# Biaxial strain in the (0001) plane as a control on the strain normal to the plane of ZnCr4SiC2 (P-6m2)

We ask at which biaxial strain in the (0001) plane the strain normal to the plane of ZnCr4SiC2 (P-6m2) reaches 1.32 %, within 0.10 %, and answer with PET-OMAD-S calculations in UPET. Runs are available at -1.6, -0.8, +0.8 and +1.6 % and at no other setting.

We start at +1.6 % and obtain -1.26 %. The value so far is too low. Since a crystal that is stretched in a plane usually gets thinner across it, the search moves to +0.8 %, which gives -0.63 %. From the last two runs, a linear estimate puts the target at about -1.68 %. The run at -1.6 %, the nearest available setting, returns 1.26 %. This falls inside the tolerance, and no further run is needed.